**Target Fermi velocity of Co2CuRu (Cm): determination of the required biaxial strain in the (100) plane**

For Co2CuRu (Cm), the biaxial strain in the (100) plane giving a Fermi velocity of 2.230 ×10⁵ m/s within 0.008 ×10⁵ m/s is located with LDA calculations in FLEUR. Relaxation of the crystal structures had been carried out with PBE in advance. Calculations can be carried out only at -3, -1.5, 0, +1.5 and +3 %.

The first run, at 0 %, gives 2.160 ×10⁵ m/s. This is too low, and the direction is not yet known, so a second run is made at -1.5 %. It gives 2.206 ×10⁵ m/s. Not far enough yet. The next run is made further on, at -3 %, and gives 2.225 ×10⁵ m/s. Since the target is reached within the tolerance, the search is complete.

The runs are summarised in the following table, in order of execution.

```
strain (%)	mean Fermi velocity (×10⁵ m/s)
0	2.160
-1.5	2.206
-3	2.225
```